In search of the right pressure: the lattice parameter a of La2TiRuO6 (Fm-3m)

My question here is simple: what pressure brings the lattice parameter a of La2TiRuO6 (Fm-3m) to 7.6506 Å, give or take 0.0070 Å? To find out, I ran LDA calculations in Quantum ESPRESSO 7.5. I could only run the calculations at 0, 5, 10 and 15 GPa, so the answer has to come from those settings.

The first calculation, at 0 GPa, comes out at 7.7575 Å. So far the value was too high. It is well established that pressure usually shortens the lattice parameters, so the next setting to try was 10 GPa, and it gave 7.6548 Å. That result lies within the tolerance, so two runs were all it took.